Which of 12 crystals of space group I4/mmm has a Debye temperature of 427.86 K, within 9.00 K? Calculations with PET-OMat-S in UPET 0.3.1 answer this, one candidate at a time. The volume per atom of each candidate is already known from earlier calculations and is listed in the following table.

```json
[
  {"candidate": "Ti2TaW5", "volume per atom (Å³)": 16.311},
  {"candidate": "WMo8", "volume per atom (Å³)": 15.832},
  {"candidate": "BaZn2B2", "volume per atom (Å³)": 17.397},
  {"candidate": "K5Sr2Bi3", "volume per atom (Å³)": 45.385},
  {"candidate": "Nb5W3C8", "volume per atom (Å³)": 11.057},
  {"candidate": "AlCo2Pt", "volume per atom (Å³)": 12.766},
  {"candidate": "Ti2AlAg", "volume per atom (Å³)": 16.739},
  {"candidate": "Co3Ni2Si10", "volume per atom (Å³)": 12.902},
  {"candidate": "Ru6W", "volume per atom (Å³)": 14.168},
  {"candidate": "CoCu3", "volume per atom (Å³)": 11.603},
  {"candidate": "Zn4NiCu3", "volume per atom (Å³)": 12.702},
  {"candidate": "Mn2Fe2Co10NiPd", "volume per atom (Å³)": 11.352}
]
```

Earlier results for crystals of space group I4/mmm show that those with a larger volume per atom mostly have a lower Debye temperature. This guides the choice among the candidates. A first calculation, for K5Sr2Bi3, gives 140.38 K. Being too low, this points towards a smaller volume per atom. The candidate BaZn2B2, with a volume per atom of 17.397 Å³, gives 339.54 K. To raise the result, a crystal with a smaller volume per atom is chosen, namely Nb5W3C8 at 11.057 Å³, and it yields 577.93 K. The last two results, read as a straight line, place the target at a volume per atom of about 15.048 Å³. This points to WMo8, the nearest of the remaining candidates at 15.832 Å³, which gives 426.22 K. That agrees with 427.86 K within the tolerance, so this crystal is the one we were looking for.